### Which of the crystals of space group Ccce has the wanted lattice parameter b

Which of 12 crystals of space group Ccce has a lattice parameter b of 12.0486 Å, within 0.0400 Å? I calculated the lattice parameter b for one candidate at a time, using r2SCAN in VASP 6.6.1.

Below is the mean atomic mass of each candidate, which is already known.

```
candidate  mean atomic mass (u)
AuSi4                      61.9
In4Au                     131.2
AgSn4                     116.5
Cd4Pt                     128.9
PtPb4                     204.8
PtSb4                     136.4
PdSb4                     118.7
NiSn4                     106.7
Ag4Bi                     128.1
PdSn4                     116.3
Al4Pt                      60.6
PtSn4                     134.0
```

The choice of candidates rests on earlier results for crystals of space group Ccce: those with a higher mean atomic mass mostly have a larger lattice parameter b. The search begins with AuSi4, whose lattice parameter b is 10.2959 Å. Below the target. PdSb4 has a higher mean atomic mass, 118.7 u, and gives 12.0780 Å. That meets the target of 12.0486 Å, and the search stops after two runs.